Setting the transverse strain of GaInP2 (P3m1) by varying the strain along [0001] under uniaxial stress

We search for the strain along [0001] under uniaxial stress at which the transverse strain of GaInP2 (P3m1) equals -0.137 % within 0.020 %, using MACE-MPA-0+D3(BJ) in MACE. Runs can only be done at -1, -0.5, +0.5 and +1 %. Nothing in between is available.

Starting at +1 %, the calculation returns -0.244 %. We know that a crystal that is stretched in one direction usually shrinks across it. With the value so far too low, the next setting to try is -0.5 %. It gives 0.122 %.

A straight line through the two latest runs crosses the target at about +0.56 %. The run at +0.5 %, nearest to this, gives -0.125 %. The target of -0.137 % is met within the tolerance, and the search finishes after three runs.